The question considered here is which pressure brings the c-axis lattice thermal conductivity at 300 K of Ca2PI (R-3m) to 3.43 W/(m K), to within 0.20 W/(m K). It is answered by calculations in UPET 0.3.1 with PET-OMat-S. Runs were possible at 0, 2, 4 and 8 GPa only, and the discussion below is confined to these settings.

Beginning at 0 GPa, the first run returns 1.50 W/(m K). The value obtained at the extreme setting used first is too low. This leaves only the settings on one side to be examined, beginning with 2 GPa, for which the calculation gives 2.41 W/(m K). Linear estimation from the two latest runs suggests a setting of about 4.2 GPa. The nearest available choice, 4 GPa, is calculated next and yields 3.55 W/(m K). With this result, the target of 3.43 W/(m K) is met within the tolerance, and the search concludes after three runs.